The band gap of MgHg2Te2S (Imm2) should come to 0.79 eV, within 0.01 eV. The strain along [100] under uniaxial stress that achieves this is sought with mBJ in VASP. All crystals were relaxed with PBEsol first. The available settings are -1, 0, +1 and +2 %, and nothing in between can be run.

Starting at 0 % yields 0.72 eV.
The value falls short of the target. To find the direction, a second run is made at +1 %. Result: 0.76 eV.
The last two results, joined by a straight line, point to about +1.8 %. At +2 %, the closest setting, the value is 0.80 eV.
Close enough to 0.79 eV. The search stops after three runs.